Which biaxial strain in the (0001) plane gives ZnS (P6_3mc) a density of 4.17 g/cm³, within 0.01 g/cm³? Runs with PBEsol in GPAW 26.7.0 settle it. The search is limited to -1.6, -0.8, 0, +0.8 and +1.6 %, as runs at other settings are not possible.

The first run, at 0 %, gives 4.21 g/cm³.

So far the result is too high. Because stretching a crystal usually lowers its density, the search moves to +1.6 %, which gives 4.12 g/cm³.

A straight line through the last two runs reaches the target at about +0.71 %. The nearest available setting is +0.8 %, which gives 4.17 g/cm³.

This is within the tolerance of the target, so the search ends.

For reference, the runs above are listed here in the order they were done.

| strain (%) | density (g/cm³) |
|---|---|
| 0 | 4.21 |
| 1.6 | 4.12 |
| 0.8 | 4.17 |